# Tuning the change in volume per atom of ScAg4 (I4/m) by pressure

At which pressure the change in volume per atom of ScAg4 (I4/m) reaches −1.697 %, within 0.200 %, is determined below by a series of PBEsol calculations in VASP. The available runs are restricted to the settings 2, 4, 6 and 8 GPa.

The initial run is made at 4 GPa and gives −3.229 %. As the value is too low and its dependence on the setting is not yet known, the next run is placed at 8 GPa. It gives −5.897 %.

A straight line through the last two runs reaches the target at about 1.7 GPa. The nearest available setting is 2 GPa, which gives −1.691 %. The value is within the tolerance of the target, so the search stops here, after three runs in total.